The question is which share of Zn replaced by Cd gives Mg4Zn3O7 (C2/m) a band gap of 1.89 eV, within 0.07 eV. It was answered by calculations with r2SCAN in VASP 6.6.1. Calculations are available only at the following settings: 0, 33.3, 66.7 and 100 %.

The first run, at 100 %, gives 1.60 eV.

The first run sat at one end of the available settings and its value came out too low. That leaves only the settings on one side, so the next run uses 33.3 %, which gives 2.26 eV.

From the last two runs, a linear estimate places the target at about 71 %. At 66.7 %, the closest available setting, the result is 1.84 eV.

This is within the tolerance of the target, so the search stops here after three runs.

All runs mentioned so far are collected in the following table, in the order they were carried out.

```
share replaced (%)  band gap (eV)
100                          1.60
33.3                         2.26
66.7                         1.84
```